The aim is to identify, among 14 crystals that contain magnesium, one whose band gap equals 2.091 eV within 0.100 eV. Each candidate is calculated separately in SIESTA using PBE+U. Relaxation of the crystal structures had been carried out beforehand with PBEsol. Each candidate is listed below with its previously known mean atomic mass.

| candidate | mean atomic mass (u) |
|---|---|
| MgMn2O4 (Fddd) | 28 |
| Mg2GeO4 (P-3m1) | 26 |
| MgZnIr4O8 (F-43m) | 70 |
| MgCrO4 (Cmcm) | 23 |
| MgZnRh4O8 (F-43m) | 45 |
| MgCr2NiO8 (C2/m) | 26 |
| Mg3CoF8 (Cmmm) | 24 |
| SrMgHfTiO6 (Pmm2) | 43 |
| Mg2SnO4 (P-3m1) | 33 |
| Mg4SiSnO8 (F-43m) | 27 |
| Mg4TiSnO8 (F-43m) | 28 |
| MgHfO3 (I4/mcm) | 50 |
| MgTiO3 (I4/mcm) | 24 |
| Mg4ZrSnO8 (F-43m) | 31 |

Earlier results for crystals that contain magnesium show that those with a higher mean atomic mass mostly have a smaller band gap. This trend guides the choice of the next candidate.

For the first candidate, SrMgHfTiO6, the calculation yields 2.963 eV. That is too high, so the next candidate has a higher mean atomic mass: MgHfO3, at 50 u. It gives 2.074 eV. This crystal therefore meets the target of 2.091 eV within the tolerance and is the one sought.